Our goal is an in-plane stress of 7.5 GPa for NbWMo2 (P2/m), within 0.9 GPa, and the setting we can change is the biaxial strain in the (001) plane. We find it by running revTPSS calculations in VASP. Before we look for an answer, keep in mind that calculations can only be run at a fixed set of settings, namely -2, -1, +1 and +2 %.

To start, we run the calculation at -2 %. It gives -9.1 GPa. At this point the result is too low. Here a basic fact helps us: more stretching needs more tensile stress. Following it, we choose -1 % for the next run and obtain -4.4 GPa. If we draw a straight line through the last two results, it meets the target at roughly +1.5 %. We take the closest available setting, +2 %, and get 8.0 GPa. We have reached 7.5 GPa within the tolerance, and the search ends here.